Pressure as a handle on the lattice parameter c of NbSbO4 (Cmmm)

We look for the pressure that gives NbSbO4 (Cmmm) a lattice parameter c of 3.2016 Å, within 0.0020 Å, using r2SCAN calculations in the unnamed code. For this exercise, the available settings are limited to 0, 4, 8 and 12 GPa.

At 4 GPa, the first run gives 3.1860 Å.

So far the result is too low, and it is known that pressure usually shortens the lattice parameters. The search therefore continues with 0 GPa and obtains 3.2010 Å.

The target of 3.2016 Å is now met within the tolerance, and the search is complete.